Target band gap in crystals of space group Cc: candidate search

11 crystals of space group Cc are candidates. Goal: band gap 0.945 eV within 0.100 eV. The band gap of each is computed in turn with PBEsol in VASP.

The table below lists the formation energy of every candidate, taken from earlier calculations.

```
candidate   formation energy (eV/atom)
LiAgSe3C                          0.01
YAlGaN3                          -1.23
GaAlAs2                          -0.36
Hg2SeS                           -0.18
AlGaSbN3                         -0.46
Cu2GeSe3                         -0.23
SiGeP2O                          -0.61
Si3GeC2                           0.10
ScAlGaN3                         -1.27
TaCu3As2I2                       -0.08
Mg2HfSiO6                        -3.03
```

Guide for the choice: in earlier results on crystals of space group Cc, those with a higher formation energy mostly had a smaller band gap.

The search begins with TaCu3As2I2, which gives 0.431 eV.

That is too low. Next comes a crystal with a lower formation energy: GaAlAs2, at -0.36 eV/atom. It gives 0.912 eV.

With a target of 0.945 eV, this crystal meets the criterion, and no further crystals are needed.